## Matching a prescribed maximum zone-centre phonon frequency without LO shift within crystals of space group Pnma that contain oxygen

This section identifies which of 9 crystals of space group Pnma that contain oxygen has a maximum zone-centre phonon frequency without LO shift of 762.26 cm⁻¹, within 20.00 cm⁻¹. The maximum zone-centre phonon frequency without LO shift is calculated for one candidate at a time with PBE in the unnamed code. The table below lists the volume per atom of each candidate, taken from earlier calculations.

\begin{tabular}{lr}
\hline
candidate & volume per atom (Å³) \\
\hline
NaFeAsO4 & 12.72 \\
LaCrO3 & 12.04 \\
YAlO3 & 10.44 \\
SnTeO5 & 18.64 \\
SnSO5 & 15.60 \\
NaCaAsO4 & 14.78 \\
HfSO5 & 16.26 \\
SnSeO5 & 16.97 \\
LuCrO3 & 10.88 \\
\hline
\end{tabular}

Among crystals of space group Pnma that contain oxygen, a larger volume per atom has in earlier results mostly gone together with a higher maximum zone-centre phonon frequency without LO shift, and the selection follows this relation. The first candidate is SnSeO5, with a maximum zone-centre phonon frequency without LO shift of 960.39 cm⁻¹. Since the result is too high, NaCaAsO4 is chosen next for its smaller volume per atom (14.78 Å³). Its calculation yields 834.98 cm⁻¹. By a linear estimate, the target corresponds to a volume per atom of about 13.51 Å³. NaFeAsO4, whose volume per atom of 12.72 Å³ is nearest among the remaining candidates, yields 768.67 cm⁻¹. With its result inside the tolerance, this crystal is the one sought, and no further candidates are examined.